Among 8 crystals that contain gallium, we seek one whose effective electron mass is 0.224 mₑ, to within 0.005 mₑ. Runs in VASP with r2SCAN+D4 give the effective electron mass candidate by candidate. These calculations use structures relaxed earlier with r2SCAN+D3(BJ).

The band gap of each candidate is known from earlier calculations and appears below.

| candidate | structure | band gap (eV) |
|---|---|---|
| AlGa2BN4 | Pmm2 | 2.661 |
| Ga3In3Te2Se4 | Cm | 0.904 |
| Ga5In3Se6S2 | P3m1 | 1.220 |
| Ga2In2Te2SeS | Cm | 0.710 |
| Ga3InTe2SeS | Cm | 0.672 |
| GaIn3Te2SeS | Cm | 0.792 |
| GaIn3Se3S | Cm | 0.950 |
| GaInSeS | Cm | 1.551 |

The choice follows a trend seen in earlier results for crystals that contain gallium. Those with a larger band gap mostly have a larger effective electron mass. For AlGa2BN4, the first candidate, the calculation gives 0.300 mₑ. The value is too high. Next comes GaInSeS, with a smaller band gap of 1.551 eV, and it gives 0.270 mₑ. The result exceeds the target. We move to a smaller band gap and pick Ga5In3Se6S2 (1.220 eV), which gives 0.151 mₑ. The search ends without a match. The results so far and the search rule place the wanted crystal at a band gap between 1.220 eV and 1.551 eV, but no untried candidate falls in that range. The closest result is that of GaInSeS, at 0.270 mₑ.